### Search among crystals of three elements for a given effective hole mass

Search among 13 crystals of three elements for an effective hole mass of 1.124 mₑ, tolerance 0.080 mₑ. Each candidate run separately with PBEsol in VASP 6.6.1. Note on geometry. Relaxed earlier with PBE, a different method.

Band gap of the candidates, from earlier calculations:

<table>
<tr><th>candidate</th><th>band gap (eV)</th></tr>
<tr><td>LuTaO4 (P-4m2)</td><td>2.459</td></tr>
<tr><td>Sc4Ti3O12 (R-3)</td><td>2.568</td></tr>
<tr><td>Zr3GeO8 (P-4m2)</td><td>0.962</td></tr>
<tr><td>Ga4AsP3 (Amm2)</td><td>1.037</td></tr>
<tr><td>Sc4In3N7 (C2/m)</td><td>1.353</td></tr>
<tr><td>MgZnO2 (P3m1)</td><td>1.310</td></tr>
<tr><td>Mg4ZnO5 (R-3m)</td><td>3.139</td></tr>
<tr><td>CaNiO2 (R-3m)</td><td>1.018</td></tr>
<tr><td>Mg3Cd5O8 (Pm)</td><td>0.542</td></tr>
<tr><td>Ti2Sn3O10 (P4_2/mnm)</td><td>1.599</td></tr>
<tr><td>Li4AgBr5 (I4/mmm)</td><td>1.490</td></tr>
<tr><td>NaBiO2 (P2_1/m)</td><td>1.407</td></tr>
<tr><td>K2WO4 (spinel)</td><td>4.686</td></tr>
</table>

We pick using a trend seen before in crystals of three elements. Those with a larger band gap mostly have a larger effective hole mass. The trend is not assumed beyond crystals of three elements.

1. First candidate: Mg3Cd5O8. Effective hole mass: 0.458 mₑ.
2. Too low a result points to a larger band gap, and NaBiO2, at 1.407 eV, is calculated next, yielding 2.498 mₑ.
3. Linear estimate for band gap: 0.824 eV. Zr3GeO8 is closest among those left, with 0.962 eV. Value 1.358 mₑ.

End of search. Going by the results and the rule used, the band gap we want is between 0.542 eV and 0.962 eV. No candidate left to try is in that window. Nearest so far: Zr3GeO8 (1.358 mₑ).